The candidates are 12 crystals of space group R3. The goal is a volume per atom of 9.462 Å³, within 0.600 Å³. We calculate the volume per atom of one candidate after another, with PET-OMat-S in UPET 0.3.1.

Known values of the mean atomic mass for all candidates:

```
candidate,mean atomic mass (u)
Ni4Si3Ge,49.0
Al3GaO6,24.7
Sc2FeBiO6,45.1
V3CrO6,30.1
Mg2NbAlO6,26.4
V2InTlO6,51.7
Ge7Sn5,91.8
In8AsN7,68.2
Al2In7Ni6,80.7
Pd4SeS7,60.8
Li7SbO6,19.0
Ag6MoSiO8,56.2
```

For crystals of space group R3, those with a higher mean atomic mass mostly have a larger volume per atom. This guides the choice.

1. The calculation for Ge7Sn5 comes first. It gives a volume per atom of 28.960 Å³.
2. That is too high. So a crystal with a lower mean atomic mass is next: Li7SbO6, with 19.0 u. It gives 9.508 Å³.

This crystal matches the target. The search ends.